The question is at which biaxial strain in the (001) plane the density of TiS3 (P2_1/m) reaches 3.42 g/cm³, within 0.01 g/cm³. I answered it with PBE+D3(BJ) calculations in VASP 6.6.1. Runs are only possible at -1, 0, +1 and +2 %, so I'll stick to those.

I started at 0 % and got 3.37 g/cm³. At this point the value is too low. Since stretching a crystal usually lowers its density, I moved to -1 %, which gave 3.42 g/cm³. Since this is within the tolerance, I ended the search here.